For Ga2O3 (C2/m), the biaxial strain in the (001) plane is sought at which the density comes to 5.66 g/cm³, with a tolerance of 0.01 g/cm³. Each run is a PBE calculation in VASP. Calculations are available only at 0, +1, +2 and +3 %.

A first calculation at +2 % yields 5.50 g/cm³. So far the value is too low. It is known that stretching a crystal usually lowers its density. The next run accordingly used 0 % and obtained 5.66 g/cm³. This meets the target 5.66 g/cm³ within the tolerance, and no further run is needed.